The task: find among 13 crystals that contain aluminium one whose mean nearest-neighbour distance is 2.5335 Å, within 0.0300 Å. I worked through the candidates one at a time with PET-OMat-S in UPET.

Here is the mean atomic mass of each candidate, known in advance:

| candidate | mean atomic mass (u) |
|---|---|
| AlGaInAs3 (Cc) | 72.72 |
| Al5GaP6 (P31m) | 32.54 |
| Sc3Al3Ga2In3BN12 (P3) | 36.61 |
| TiAl4Co6Mo (I4/mmm) | 50.45 |
| AlPtMo6 (Pm-3) | 99.72 |
| NbAl2Co (P4/mmm) | 51.45 |
| AlInAsN (R3m) | 57.68 |
| AlFe2SbO6 (R3) | 35.64 |
| Sr2AlSbO6 (Fm-3m) | 42.00 |
| Al3Co2Ni (P-3m1) | 42.92 |
| AlGa3Sb2P2 (Cm) | 67.70 |
| TaAl2Pt (Pmc2_1) | 107.50 |
| AlGa8InAs10 (P-4) | 72.44 |

To pick the next candidate, I leaned on a pattern seen in earlier results for crystals that contain aluminium: where the mean atomic mass is higher, the mean nearest-neighbour distance is mostly larger as well.

The first candidate is Al5GaP6, and its mean nearest-neighbour distance comes out as 2.3820 Å.

Falling short of the target, I turned to a crystal with a higher mean atomic mass, Al3Co2Ni at 42.92 u. It gives 2.4702 Å.

Fitting a straight line to the last two results suggests a mean atomic mass of about 50.37 u. The nearest remaining candidate, TiAl4Co6Mo with 50.45 u, gives 2.4838 Å.

A linear estimate points to a mean atomic mass of roughly 77.97 u. Among the remaining crystals, AlGaInAs3 is closest at 72.72 u, and its result is 2.5107 Å.

That meets the target of 2.5335 Å, so this crystal is the one.